### Lattice parameter a of WMo3Se2S6 (Cm) as a function of pressure

At which pressure does the lattice parameter a of WMo3Se2S6 (Cm) reach 24.66 Å, within 0.06 Å? This is determined by calculations with LDA in SIESTA. No settings other than 0, 1.5, 3 and 6 GPa were considered in the calculations.

The first run, at 6 GPa, gives 23.94 Å. The next run used 3 GPa, which gave 24.36 Å. This setting was chosen on the side indicated by physics, since pressure usually shortens the lattice parameters and the preceding value was too low. A linear estimate through the last two results gives about 0.9 GPa. The closest available setting, 1.5 GPa, is used next and yields 24.65 Å. The target 24.66 Å is thereby reached within the tolerance, and no further runs were made.

A complete record of the runs, arranged in the order in which they were made, is given in the table below.

\begin{tabular}{lr}
\hline
pressure (GPa) & a (Å) \\
\hline
6 & 23.94 \\
3 & 24.36 \\
1.5 & 24.65 \\
\hline
\end{tabular}